### Finding the thickness of a film with (11-20) faces at which SrCdSnH2 (P3m1) reaches a target ionisation energy

Using r2SCAN in the unnamed plane-wave code, I look for the thickness of a film with (11-20) faces at which SrCdSnH2 (P3m1) reaches an ionisation energy of 4.29 eV, within 0.01 eV. Runs are available at 7.1, 9.5, 11.9 and 14.2 Å and at no other settings.

I start at 14.2 Å and obtain 4.15 eV. My first run used the setting at one end of the range, and its result came out too low. That leaves only settings on one side, so I ran 11.9 Å next, which gives 4.29 eV. It matches the target of 4.29 eV within the tolerance. Search complete.